Using r2SCAN in VASP 6.6.1, we calculate the effective hole mass of 11 crystals of space group P2_1/c one by one until a value of 2.62 mₑ, within 0.09 mₑ, is found.

For each candidate, the band gap from earlier calculations is given below.

| candidate | band gap (eV) |
|---|---|
| RbAuCl4 | 1.67 |
| Sb2O5 | 0.96 |
| Na2Zn2O3 | 1.57 |
| LaYAl2O6 | 4.00 |
| CuBO2 | 1.82 |
| Pb2O3 | 1.39 |
| IrP2 | 0.72 |
| Sn2O3 | 1.54 |
| LaCuTeS | 0.69 |
| Ge2O3 | 2.21 |
| CsSb | 0.79 |

Earlier results for crystals of space group P2_1/c link a larger band gap to a larger effective hole mass in most cases, and the candidates are chosen accordingly.

We start with Pb2O3, which gives 2.23 mₑ. Being below the target, the result calls for a larger band gap. The next candidate, CuBO2 at 1.82 eV, gives 2.59 mₑ. With a result matching 2.62 mₑ, this crystal is the one sought, identified after two runs.